Task: among 11 crystals that contain oxygen, find one with a shear modulus of 22.30 GPa ± 3.00 GPa. Each candidate is calculated separately with PBEsol in the unnamed code. The candidates and their formation energies, as obtained in earlier calculations:

| candidate | formation energy (eV/atom) |
|---|---|
| Hf2N2O (Cmc2_1) | -2.0229 |
| LiCu7O4 (C2/m) | -0.5631 |
| Sc3AlO6 (R3) | -3.4446 |
| Ba3Sc2O6 (I4/mmm) | -3.1444 |
| NaLaSn2O6 (P4/mmm) | -2.1508 |
| GeO2 (P3_221) | -1.6606 |
| Sn9Pb3O16 (C222) | -1.2202 |
| YCdBrO2 (P2_1/m) | -2.2012 |
| TiO2 (P2_1/c) | -3.1097 |
| Y2ZnNiO6 (R-3) | -2.3332 |
| BeTeO4 (I-4) | -1.3951 |

The formation energy serves as a guide here, since earlier results for crystals that contain oxygen show that a higher formation energy mostly comes with a lower shear modulus.

Starting with Sc3AlO6, the shear modulus comes out at 92.23 GPa. Too high, so next comes a crystal with a higher formation energy: GeO2, at -1.6606 eV/atom. It gives 24.16 GPa. That is the crystal sought. Search complete after two runs.